### Screening of crystals of space group Amm2 that contain germanium for a target density

The search concerns which of 8 crystals of space group Amm2 that contain germanium has a density of 9.67 g/cm³ to within 0.20 g/cm³. Candidates are evaluated one by one using PBEsol in the unnamed plane-wave code.

The following table gives the mean atomic mass of each candidate, which is known in advance.

```
candidate     mean atomic mass (u)
Sr2ZrGeO6                     43.5
Ti3WGe8                       75.7
Ba2ZrGeO6                     53.5
Sr5CaGeSnO2                   70.2
W2Si3Ge                       87.4
Ta2Si3Ge                      86.5
Ca2ZrGeO6                     34.0
In8Ge2Sb4SeS                 103.9
```

The choice of candidates is guided by earlier results for crystals of space group Amm2 that contain germanium, in which those with a higher mean atomic mass mostly show a higher density.

1. A value of 5.67 g/cm³ is obtained for Sr2ZrGeO6, the first candidate.
2. A higher mean atomic mass is sought next because the value is too low, and Ta2Si3Ge, with a mean atomic mass of 86.5 u, gives 9.72 g/cm³.

With this value, the target of 9.67 g/cm³ is reached, and this crystal was taken as the answer after two runs.